**Picking one of the crystals that contain magnesium by its elastic constant C33**

Among 11 crystals that contain magnesium, which one has an elastic constant C33 close to 136.93 GPa? We accept anything within 8.00 GPa. Each run is a SevenNet-0 calculation in SevenNet 0.13.0.

From earlier calculations, we already know the formation energy of each candidate. Here they are.

| candidate | structure | formation energy (eV/atom) |
|---|---|---|
| K2MgH4 | I4/mmm | −0.30 |
| Mg6CdSn | P4/mmm | −0.09 |
| MgZn5Cd2S8 | P3m1 | −0.82 |
| Mg4SiGeO8 | I-4 | −2.57 |
| MgZn2CuO4 | P-42m | −1.46 |
| MgCuO2 | P-6m2 | −1.58 |
| La6MgInC2 | P4/mmm | −0.27 |
| MgZn4S5 | R3m | −0.93 |
| MgZn5Cd2Te8 | P3m1 | −0.53 |
| Ca2MgSbN | P4/mmm | −0.94 |
| MgHgO2 | R-3m | −1.51 |

Earlier results for crystals that contain magnesium show a trend. Those with a higher formation energy mostly have a lower elastic constant C33. We use this to guide the choice. Take MgZn4S5 first. It gives 116.44 GPa. Too low. We move to Ca2MgSbN, whose formation energy is lower at −0.94 eV/atom. That gives 138.49 GPa. That is close enough to the target. This crystal is the one, and it took two runs to find.